How the biaxial strain in the (0001) plane sets the mean nearest-neighbour distance of Sc4InN5 (R-3m)

Our target is a mean nearest-neighbour distance of 2.296 Å for Sc4InN5 (R-3m), within 0.001 Å, and the setting to vary is the biaxial strain in the (0001) plane. Each run is a PBE calculation in VASP 6.6.1. The calculations can only be run at a fixed set of settings, however: 0, +0.8, +1.6 and +2.4 %.

A first calculation at 0 % comes out at 2.268 Å. At this point the value is too low. It is well established that stretching a crystal usually moves its atoms apart, so +0.8 % is the sensible next step. It gives 2.277 Å. A straight line through the last two runs reaches the target at about +2.49 %. The nearest available setting is +2.4 %, which gives 2.296 Å. That lies within the tolerance, and no further runs are needed.